# Which of the films that contain ruthenium meets the density of states near the Fermi level target

Among 14 films that contain ruthenium, one with a density of states near the Fermi level of 1.221 states/eV per atom, within 0.040 states/eV per atom, is sought. Each candidate gets its own PBE calculation in VASP 6.6.1. Earlier calculations give the mean nearest-neighbour distance of every candidate:

```json
[
  {"candidate": "Ni2RuSi6(100)", "crystal structure": "I4/mmm", "film": "5.8 Å", "mean nearest-neighbour distance (Å)": 2.33},
  {"candidate": "Al2CoCuRu2(100)", "crystal structure": "Cmmm", "film": "4.1 Å", "mean nearest-neighbour distance (Å)": 2.50},
  {"candidate": "RuMo(11-20)", "crystal structure": "R-3m", "film": "6.9 Å", "mean nearest-neighbour distance (Å)": 2.62},
  {"candidate": "NiPdRuSi6(100)", "crystal structure": "I4mm", "film": "7.8 Å", "mean nearest-neighbour distance (Å)": 2.37},
  {"candidate": "TiRuSi(001)", "crystal structure": "Pnma", "film": "10.9 Å", "mean nearest-neighbour distance (Å)": 2.45},
  {"candidate": "TaRuN(100)", "crystal structure": "P4/nmm", "film": "6.0 Å", "mean nearest-neighbour distance (Å)": 2.11},
  {"candidate": "Ir4Ru2P3(111)", "crystal structure": "–", "film": "10 Å, Ru at the surface", "mean nearest-neighbour distance (Å)": 2.40},
  {"candidate": "LaRu2P2(101)", "crystal structure": "I4/mmm", "film": "3.8 Å", "mean nearest-neighbour distance (Å)": 2.42},
  {"candidate": "Mn2RuSi(110)", "crystal structure": "F-43m", "film": "4.1 Å", "mean nearest-neighbour distance (Å)": 2.49},
  {"candidate": "Hf2NiRu(110)", "crystal structure": "P4/mmm", "film": "9.1 Å", "mean nearest-neighbour distance (Å)": 2.64},
  {"candidate": "CoRuSi2(100)", "crystal structure": "P2_1", "film": "9.2 Å", "mean nearest-neighbour distance (Å)": 2.32},
  {"candidate": "NiAgRu2(101)", "crystal structure": "–", "film": "8 Å, Ag at the surface", "mean nearest-neighbour distance (Å)": 2.55},
  {"candidate": "NiPtRu2(110)", "crystal structure": "P4mm", "film": "3.8 Å", "mean nearest-neighbour distance (Å)": 2.47},
  {"candidate": "Ru2AsP(010)", "crystal structure": "Pmc2_1", "film": "6.5 Å", "mean nearest-neighbour distance (Å)": 2.26}
]
```

For films that contain ruthenium, earlier calculations found a higher density of states near the Fermi level mostly where the mean nearest-neighbour distance is larger. The next candidate is picked on that basis. CoRuSi2(100) is calculated first and gives 0.498 states/eV per atom. To raise the result, the next crystal has a larger mean nearest-neighbour distance: RuMo(11-20), at 2.62 Å. Its calculation gives 1.199 states/eV per atom. The search ends here, with this crystal as the answer.